Out of 10 films with (10-10) faces, we want the one with a surface energy of 0.827 J/m², within 0.090 J/m². Calculations use PET-MAD-S 1.6 in UPET and treat one candidate at a time.

The mean nearest-neighbour distance of every candidate is already known from previous calculations. The values are collected here:

| candidate | crystal structure | film | mean nearest-neighbour distance (Å) |
|---|---|---|---|
| WSiC2(10-10) | P6_3mc | 8.1 Å | 1.8760 |
| AlGa3In2As6(10-10) | P31m | 12.3 Å | 2.4706 |
| Sc2AlN3(10-10) | P-3m1 | 10.8 Å | 2.0225 |
| Al3CoNi2(10-10) | P-3m1 | 3.5 Å | 2.3413 |
| ZrN(10-10) | NiAs type | 8.3 Å | 2.2285 |
| TaMoN2(10-10) | P-3m1 | 5.0 Å | 2.1053 |
| PtIr(10-10) | R-3m | 6.3 Å | 2.6410 |
| Sc2VN3(10-10) | P-3m1 | 13.3 Å | 2.0688 |
| InTl(10-10) | R-3m | 6.0 Å | 3.1385 |
| Al6Cu2Ru(10-10) | P-3m1 | 10.6 Å | 2.4524 |

For films with (10-10) faces, earlier results suggest a simple rule: a larger mean nearest-neighbour distance usually means a lower surface energy. We let this rule steer the search.

The first calculation, for Al3CoNi2(10-10), gives 2.369 J/m².

The value exceeds the target. Next is InTl(10-10), with a larger mean nearest-neighbour distance, namely 3.1385 Å. The calculation gives 0.328 J/m².

With the value too low, the next choice is PtIr(10-10), which has a smaller mean nearest-neighbour distance of 2.6410 Å and gives 2.199 J/m².

So the search finds nothing. Taken together, the results and the search rule say the mean nearest-neighbour distance of the wanted crystal should lie between 2.6410 Å and 3.1385 Å. When we check the candidates still left, none lies in that range. For the record, the best result was 0.328 J/m², for InTl(10-10).